### Tuning the mean nearest-neighbour distance of TiS2 (rutile) through the pressure

In this exercise we ask at which pressure the mean nearest-neighbour distance of TiS2 (rutile) reaches 2.3536 Å, within 0.0010 Å. We answer the question with HSE06 calculations in the unnamed code. The set of possible settings is fixed: runs can be made at 0, 2, 4 and 6 GPa, but not at any other value.

A first run at 4 GPa gives a value of 2.3354 Å. Since the value is too low and pressure usually brings the atoms closer together, there is no need to test settings on the other side. The next run, at 2 GPa, produces 2.3446 Å. If we draw a straight line through the two most recent results, it meets the target near 0.0 GPa. We therefore run at 0 GPa, the closest setting we can use, and get 2.3540 Å. The result is within the accepted tolerance, so we can stop.